Objective: find the biaxial strain in the (111) plane at which the transverse speed of sound of BN (zinc blende) reaches 10.46 km/s within 0.01 km/s. Each run is a PBEsol calculation in Quantum ESPRESSO. Runs are available only at the following settings: -1, -0.5, 0, +0.5 and +1 %.

Starting at 0 %, the result is 10.54 km/s. Result too high. To establish the direction, the next run is at −0.5 %: 10.58 km/s. A straight line through the two most recent results crosses the target at approximately +1.00 %. Calculated at +1 %: 10.46 km/s. The result agrees with the target of 10.46 km/s within the tolerance. The search is complete after three runs.